Pressure as a control parameter for the volume per atom of In5Bi3 (I4/mcm)

At which pressure does the volume per atom of In5Bi3 (I4/mcm) come to 26.9 Å³, within 0.1 Å³? This is determined from r2SCAN calculations carried out in VASP 6.6.1. Only the settings 0, 1, 2 and 4 GPa are accessible to the calculations.

The first run, at 0 GPa, gives 28.9 Å³.

The current value is too high. It is known that pressure lowers the volume per atom. The search therefore moves to 2 GPa, which yields 27.8 Å³.

The straight line through the two most recent results meets the target at roughly 3.6 GPa. At 4 GPa, the nearest setting that can be used, the calculation gives 26.8 Å³.

Since this is within the tolerance, the search terminates here, having required three runs.